# Looking through crystals of space group R-3m that contain nitrogen for the right effective hole mass

In this example we search 10 crystals of space group R-3m that contain nitrogen for one with an effective hole mass of 0.454 mₑ, within 0.009 mₑ. Each candidate's effective hole mass is calculated in turn with PBE in FLEUR. These calculations start from crystal structures that had been relaxed with another method, namely PBEsol.

Earlier calculations give the minimum direct gap for every candidate, as shown here.

```
candidate   minimum direct gap (eV)
InBN2                           0.7
ZnSiN2                          2.9
Sc2InBN4                        2.0
ZnGeN2                          1.1
Y2ScInN4                        1.5
MgGeN2                          2.9
Sc2Al2InN5                      1.7
Y2ScGaN4                        1.4
YSc2Al2N5                       1.4
Y4InN5                          1.2
```

Among crystals of space group R-3m that contain nitrogen, a larger minimum direct gap has mostly gone with a larger effective hole mass in earlier results, and this helps us decide what to try next.

1. The first candidate is ZnSiN2. Its effective hole mass comes out as 0.677 mₑ.
2. That is too high, so we pick a crystal with a smaller minimum direct gap: Y4InN5, whose minimum direct gap is 1.2 eV. It gives 0.459 mₑ.

The result is near enough to 0.454 mₑ, and this crystal is the one we wanted.